**Finding the strain along [010] under uniaxial stress that gives MnFe2Pt (Pmm2) a chosen net spin moment per atom**

The aim is to find the strain along [010] under uniaxial stress that brings the net spin moment per atom of MnFe2Pt (Pmm2) to 2.275 μB, to within 0.004 μB. Calculations use PBE in the unnamed plane-wave code. Runs can only be done at -3, -1.5, 0, +1.5 and +3 %.

At 0 %, the first result is 2.291 μB. The value is above the target. With only one point, the direction is unclear, so we try +1.5 % and get 2.315 μB. A straight line through the last two runs reaches the target at about -1.0 %. The nearest available setting is -1.5 %, which gives 2.273 μB. Since this falls within the tolerance, no further run is needed.